### Matching a required maximum zone-centre phonon frequency without LO shift within a set of crystals of four elements

The task is to find which of 9 crystals of four elements has a maximum zone-centre phonon frequency without LO shift of 327.8 cm⁻¹, within 20.0 cm⁻¹. The maximum zone-centre phonon frequency without LO shift is calculated with PBEsol in the unnamed plane-wave code, one candidate at a time.

The following table lists the known mean atomic mass of every candidate.

| candidate | structure | mean atomic mass (u) |
|---|---|---|
| TaWSi2C4 | P3m1 | 59 |
| Y2Mn2AlSb | Amm2 | 73 |
| ZrAlSiC | P4/mmm | 40 |
| Sc2AlIn2N5 | R-3m | 42 |
| NaTi2BiO6 | R3 | 42 |
| ZrTi2WSi4 | I-4m2 | 60 |
| VIrRuGe | P4mm | 104 |
| Sc3Al3Ga2Pt | P-62m | 61 |
| MnZnNiRh | Pmmm | 70 |

Among crystals of four elements, a higher mean atomic mass has mostly gone together with a lower maximum zone-centre phonon frequency without LO shift in earlier results, and the search makes use of this.

For TaWSi2C4, the first candidate, the calculation gives a maximum zone-centre phonon frequency without LO shift of 785.4 cm⁻¹.

To bring the value down, we move to a higher mean atomic mass and take VIrRuGe, at 104 u. The calculation gives 298.8 cm⁻¹.

To bring the value up, we move to a lower mean atomic mass and take Y2Mn2AlSb, at 73 u. The calculation gives 328.5 cm⁻¹.

This crystal satisfies the search, which ends here after three runs.